## Finding a crystal with a target mean nearest-neighbour distance among crystals of three elements

This search asks which of 14 crystals of three elements reaches a mean nearest-neighbour distance of 1.95 Å, with a tolerance of 0.03 Å. The calculations use HSE06 in VASP 6.6.1 and treat the candidates one by one. The table below gives the mean atomic mass of each candidate, a value we already know before the search begins.

```json
[
  {"candidate": "Mg5TeSe4 (I4/m)", "mean atomic mass (u)": 57},
  {"candidate": "NbCu3Te4 (I-42m)", "mean atomic mass (u)": 99},
  {"candidate": "Sr2TeS (R-3m)", "mean atomic mass (u)": 84},
  {"candidate": "AlCuS2 (R-3m)", "mean atomic mass (u)": 39},
  {"candidate": "CdPbP2 (I-42d)", "mean atomic mass (u)": 95},
  {"candidate": "Ga2BP3 (Imm2)", "mean atomic mass (u)": 41},
  {"candidate": "ScAlO3 (R3c)", "mean atomic mass (u)": 24},
  {"candidate": "Ba4SO3 (Cmce)", "mean atomic mass (u)": 79},
  {"candidate": "AlAgS2 (I-42d)", "mean atomic mass (u)": 50},
  {"candidate": "GaCuTe2 (I-42d)", "mean atomic mass (u)": 97},
  {"candidate": "Ga3InP4 (P-43m)", "mean atomic mass (u)": 56},
  {"candidate": "In2TeS4 (I4/m)", "mean atomic mass (u)": 69},
  {"candidate": "SrSnO3 (I4/mcm)", "mean atomic mass (u)": 51},
  {"candidate": "CaAl2O4 (P2_1/m)", "mean atomic mass (u)": 23}
]
```

For crystals of three elements, earlier results suggest that a higher mean atomic mass usually goes together with a larger mean nearest-neighbour distance. This gives us a useful hint about which candidate to try next. We begin with AlAgS2, whose mean nearest-neighbour distance comes out as 2.34 Å. This is too high, so we next try a crystal with a lower mean atomic mass: CaAl2O4, whose mean atomic mass is 23 u. It gives 1.95 Å. Since this result falls within the tolerance, we have found the crystal that matches 1.95 Å, after two runs.